I looked for a crystal among 10 crystals that contain indium with a band gap of 3.79 eV, give or take 0.05 eV. Each candidate was calculated in turn with PBEsol in the unnamed plane-wave code. Earlier calculations already give the formation energy for all candidates. Here they are:

| candidate | structure | formation energy (eV/atom) |
|---|---|---|
| Al2GaInCu4O8 | C2/m | -1.642 |
| Ca2In2O5 | C2/c | -2.112 |
| Mg2AlInP2O10 | P2_1 | -2.489 |
| In3CuAg | P3m1 | 0.036 |
| InCu2Sn | P-6m2 | -0.025 |
| Ga5InP6 | Cm | -0.366 |
| In2AgBiSe2 | I-4m2 | -0.173 |
| InCu4Sn | F-43m | -0.004 |
| Ga4In4Bi3SbAs4 | R3m | -0.081 |
| YGaInN3 | P3m1 | -0.534 |

Among crystals that contain indium, a higher formation energy has mostly gone with a smaller band gap in earlier results, so I let that guide which candidate to try.

First candidate: Ga4In4Bi3SbAs4, with 0.00 eV. Below the target, so I went to a lower formation energy. Mg2AlInP2O10 (-2.489 eV/atom) gives 3.82 eV. That is close enough to 3.79 eV, so the search ends with this crystal.